Choosing the biaxial strain in the (0001) plane that gives Ga2In3Sb4As (R3m) a target mean nearest-neighbour distance

Let us find the biaxial strain in the (0001) plane at which Ga2In3Sb4As (R3m) reaches a mean nearest-neighbour distance of 2.6541 Å, to within 0.0008 Å. We try settings one at a time, calculating each with VASP 6.6.1 at the PBEsol level. Only the settings -0.5, 0, +0.5 and +1 % are open to us, so we work with these.

We start at 0 %. The result is 2.6589 Å. With the result too high, we use a piece of physics: stretching a crystal usually moves its atoms apart. That puts the next setting at -0.5 %, and the calculation gives 2.6538 Å. We are within the tolerance now, and the search stops.